The search looks for the pressure that brings the shortest interatomic distance of PbO2 (rutile) to 2.182 Å within 0.004 Å, using PBE calculations in the unnamed code. Only the settings -2, -1, 0, 0.3, 0.7, 1.5, 3, 5, 7.5 and 10 GPa are available for runs.

A first run at 0 GPa yields 2.207 Å. The value is too high, and pressure usually brings the atoms closer together. The next setting is therefore 3 GPa, with a result of 2.183 Å. The result lies within the tolerance of the target, and the search stops after two runs.